At which biaxial strain in the (0001) plane does MgCN2 (R-3m) reach a band gap of 3.77 eV, within 0.01 eV? We settle this with BLYP calculations done in VASP. The setup allows runs at -1.2, 0, +1.2 and +2.4 % only, and nothing in between.

The search begins at +2.4 %, with a result of 3.93 eV. The first run already used the setting at the end of the range, and its value came out too high. Only settings on one side remain, so the next run used 0 %, which gave 3.80 eV.

We are closer but not there yet, so we continued in the same direction to −1.2 %. It gives 3.73 eV. Settings −1.2 % and 0 % sit next to each other and their results enclose the target of 3.77 eV. Neither is close enough to count. The nearer one is 0 %, which gave 3.80 eV. Drawing a straight line between the two results, the target would be met at roughly −0.5 %.